The question is which of 9 crystals of four elements reaches a Debye temperature of 569.3 K, with a tolerance of 20.0 K. MACE-MPA-0 calculations in MACE test one candidate at a time. The table gives the mean atomic mass, already known, for every candidate.

| candidate | mean atomic mass (u) |
|---|---|
| Sc3Zr3FeTe2 (Amm2) | 80.0 |
| YScTi2O6 (P-3m1) | 32.6 |
| HfTiNb2Si4 (R3m) | 65.6 |
| Na3LiNb4N8 (R-3m) | 35.0 |
| Ce2LuYO6 (Pm) | 64.0 |
| NbSi2GeO8 (Pm) | 29.1 |
| Fe3Ni4Pd4Pt (Pmm2) | 85.3 |
| YSc2AlN4 (R-3m) | 32.7 |
| Zr2TiSnO8 (C222) | 39.8 |

Earlier results for crystals of four elements link mean atomic mass and Debye temperature: where the mean atomic mass is higher, the Debye temperature is mostly lower. This rule guides the search.

1. Zr2TiSnO8 comes first. Its Debye temperature is 396.7 K.
2. Since the value is too low, NbSi2GeO8 follows, with its lower mean atomic mass of 29.1 u. The result is 817.1 K.
3. A linear estimate puts the target near a mean atomic mass of 35.4 u, so Na3LiNb4N8, the nearest remaining at 35.0 u, comes next. The result is 565.8 K.

Its result matches the target of 569.3 K within the tolerance, and the search stops after three runs.